Candidates come from a set of 10 films that contain zinc, and LDA calculations in SIESTA give the ionisation energy of each in turn until one reaches 5.2 eV, within 0.1 eV. The following table lists the mean nearest-neighbour distance for each candidate, taken from earlier calculations.

| candidate | crystal structure | film | mean nearest-neighbour distance (Å) |
|---|---|---|---|
| MgZnO2(010) | Cm | 4.9 Å | 1.8947 |
| CaZn2Sb2(11-20) | P-3m1 | 4.4 Å | 2.7094 |
| ZnF2(001) | rutile | 4.7 Å | 1.8628 |
| ZnO(10-10) | wurtzite | 8.4 Å | 1.8910 |
| Zn3TeSe2(10-10) | – | 10 Å, Te at the surface | 2.4574 |
| ZnSiN2(11-20) | P3m1 | 9.1 Å | 1.7550 |
| BaZnAsF(100) | P4/nmm | 8.4 Å | 2.4855 |
| Zn3Hg2F10(001) | – | 8 Å, Hg at the surface | 1.9983 |
| ZnSiO3(100) | C2/m | 11.8 Å | 1.8011 |
| ZnSnN2(11-20) | R3m | 3.4 Å | 1.9231 |

The search draws on earlier results for films that contain zinc, which show that a larger mean nearest-neighbour distance mostly comes with a lower ionisation energy.

For the first candidate, ZnSiO3(100), the calculation yields an ionisation energy of 6.8 eV. The result lies above the target. We move to a larger mean nearest-neighbour distance and take Zn3TeSe2(10-10) (2.4574 Å), which yields 5.2 eV. With this result, the crystal matches the target, and the search finishes.